**The ionisation energy of films with (0001) faces: looking for a match**

Using PBEsol in the unnamed plane-wave code, we calculate the ionisation energy of 9 films with (0001) faces, one at a time, until we find one at 6.2 eV within 0.1 eV. Earlier calculations give us a starting point: the mean nearest-neighbour distance of each candidate, shown in the table below.

| candidate | crystal structure | film | mean nearest-neighbour distance (Å) |
|---|---|---|---|
| Si3N4(0001) | P6_3/m | 5.8 Å | 1.6630 |
| InCu3O2(0001) | R-3m | 13.0 Å | 1.9264 |
| LiNbO3(0001) | R-3 | 18.9 Å | 1.9254 |
| SiO2(0001) | P3_221 | 5.4 Å | 1.5751 |
| Te(0001) | P3_221 | 11.9 Å | 3.0491 |
| Si3As3N(0001) | P6_3/m | 7.7 Å | 2.0365 |
| LaOF(0001) | R-3m | 20.1 Å | 2.4362 |
| MgNiO3(0001) | R-3 | 9.0 Å | 1.8818 |
| Gd2SO2(0001) | – | 12 Å, S at the surface | 2.4363 |

Earlier results for films with (0001) faces show that those with a larger mean nearest-neighbour distance mostly have a lower ionisation energy. We use this to guide the choice among the candidates. Our first calculation is for LaOF(0001), with a result of 5.6 eV. Too low. The next candidate should have a smaller mean nearest-neighbour distance, so we pick Si3As3N(0001), with 2.0365 Å, and get 4.7 eV. Si3As3N(0001) did not behave as the rule of thumb suggested: its result moved away from the target. So the mean nearest-neighbour distance is not the whole story, and we keep searching. We are too low, which points to a crystal with a smaller mean nearest-neighbour distance. With 1.6630 Å, Si3N4(0001) fits, and it gives 6.2 eV. With that, this crystal meets the target of 6.2 eV, and no further candidates need checking.